### Finding the pressure that gives Ge2BiSb3Te8 (Cm) the wanted mean nearest-neighbour distance

The aim here is to find the pressure at which Ge2BiSb3Te8 (Cm) has a mean nearest-neighbour distance of 2.949 Å, to within 0.002 Å, using PBE in VASP. Runs are only possible at the following settings: 0, 1.5, 3 and 4.5 GPa.

At 0 GPa, the starting point, the result is 2.989 Å.
It is well established that pressure usually brings the atoms closer together. With the current value too high, the sensible next choice is 1.5 GPa, and it yields 2.981 Å.
That moved toward the target without reaching it, so the next run goes further, to 3 GPa, and gives 2.965 Å.
A straight line through the last two runs reaches the target at about 4.5 GPa. The nearest available setting is 4.5 GPa, which gives 2.948 Å.
Since this lies within the tolerance, no further runs are needed.